We look for a crystal among 8 films with (110) faces whose ionisation energy is 6.81 eV, to within 0.10 eV. Candidates are calculated one by one with HSE06 in the unnamed code. Earlier calculations provide the band gap for all candidates. They are collected here.

| candidate | crystal structure | film | band gap (eV) |
|---|---|---|---|
| Mg2V2O7(110) | C2/m | 5.0 Å | 4.548 |
| MoO2(110) | fluorite | 8.7 Å | 1.982 |
| MgZnTe2(110) | I-42d | 20.0 Å | 2.849 |
| ZrO2(110) | P2_1/c | 10.9 Å | 5.300 |
| SiO2(110) | rutile | 8.9 Å | 5.634 |
| GaAlAs2(110) | I-42d | 14.0 Å | 1.444 |
| Ca2Ge3O8(110) | C2/m | 15.4 Å | 4.870 |
| Mg2SbN3(110) | Cmc2_1 | 15.4 Å | 2.437 |

In earlier results for films with (110) faces, the ionisation energy was mostly higher when the band gap was larger. The next candidate is chosen with this in mind.

Starting with GaAlAs2(110), we obtain 5.57 eV. The value lies below the target. The next candidate, MgZnTe2(110), has a larger band gap of 2.849 eV and yields 6.02 eV. The last two results, joined by a straight line, suggest a band gap of about 5.316 eV. Among those left, ZrO2(110) (5.300 eV) is closest. The result is 6.84 eV. This is the crystal we were looking for, and the search ends here.